Finding the strain along [001] under uniaxial stress that gives BaF2 (fluorite) a chosen mean nearest-neighbour distance

The aim here is to find the strain along [001] under uniaxial stress that gives BaF2 (fluorite) a mean nearest-neighbour distance of 2.678 Å, within 0.001 Å. All runs use WC, in ABINIT. Values can be obtained at -2.4, -1.2, 0, +1.2 and +2.4 %, but not in between.

At 0 %, the first run gives 2.674 Å. The next run uses +1.2 % and gives 2.678 Å. This choice follows from the last result, which was too low, and from the fact that stretching a crystal usually moves its atoms apart. With this, the target is reached. Two runs were needed in total.